### Finding the biaxial strain in the (100) plane at which NiSi (Pnma) reaches a target density

The question: at which biaxial strain in the (100) plane does the density of NiSi (Pnma) reach 5.97 g/cm³, within 0.01 g/cm³? We answer it with PBE calculations in VASP 6.6.1. Only -1.2, 0, +1.2 and +2.4 % can be used as settings.

We start at +1.2 %. The result is 5.81 g/cm³.
So far the value is too low. Physics helps here: stretching a crystal usually lowers its density. The next run therefore uses 0 % and gives 5.90 g/cm³.
The last two runs define a straight line. It meets the target at roughly −0.9 %. At −1.2 %, the nearest setting, we get 5.97 g/cm³.
The result lies within the tolerance, so the search is over.